We look for the share of Hf replaced by Nb that brings the density of Zr2Hf3N5 (C2/m) to 10.2 g/cm³, with a tolerance of 0.2 g/cm³. Each run uses SevenNet-0 in SevenNet. For this task, you pick your runs from 0, 33.3, 66.7 and 100 % and from nothing else.

The first run, at 66.7 %, gives 8.7 g/cm³. This lies too low. To learn which way the value moves, a second run at 0 % follows, giving 11.0 g/cm³.

A straight line through the last two runs reaches the target at about 23 %. The nearest available setting is 33.3 %, which gives 9.8 g/cm³. The target of 10.2 g/cm³ lies between the results for 0 % and 33.3 %, which are neighbours among the available settings. Neither result falls within the tolerance, so the search ends without a match. The closest is 33.3 % with 9.8 g/cm³, and linear interpolation puts the target at about 22 %.